The biaxial strain in the (010) plane at which the density of Nb3V2CN4 (Amm2) reaches 7.37 g/cm³, within 0.02 g/cm³, is sought here by calculations with PBEsol in VASP 6.6.1. The settings considered here are restricted to 0, +1.5, +3 and +4.5 %.

The first run, at 0 %, yields 7.54 g/cm³. It is known that stretching a crystal usually lowers its density. With the current value too high, the calculation was therefore repeated at +1.5 %, which yielded 7.38 g/cm³. This lies within the tolerance, and the search was concluded after two runs.